# Which of the crystals that contain barium has the wanted mean nearest-neighbour distance

Among 8 crystals that contain barium, we search for a mean nearest-neighbour distance of 2.2055 Å, with a tolerance of 0.0300 Å. The mean nearest-neighbour distance is calculated for one candidate after another, with SevenNet-0 in SevenNet 0.13.0. The following table lists the mean atomic mass of the candidates, which is already known.

```
candidate      structure  mean atomic mass (u)
Ba2MnReSb4         I-4m2                   125
BaVS3           P6_3/mmc                    57
BaCdSbF           P4/nmm                    98
Ba4ZrTi2SnO12       Pmm2                    52
BaSrO4              Cmmm                    48
BaZrAl2O6           Imm2                    38
Ba2HfTiO6         P4/mmm                    60
Ba2SrHf3O9          Cmmm                    69
```

The choice was guided by earlier results for crystals that contain barium. In that group, those with a higher mean atomic mass mostly have a larger mean nearest-neighbour distance.

First we calculate Ba2SrHf3O9. It gives 2.2571 Å. This is too high. So we pick a crystal with a lower mean atomic mass: Ba2HfTiO6, with 60 u. It gives 2.2044 Å. That matches the target of 2.2055 Å within the tolerance. The search ends with this crystal.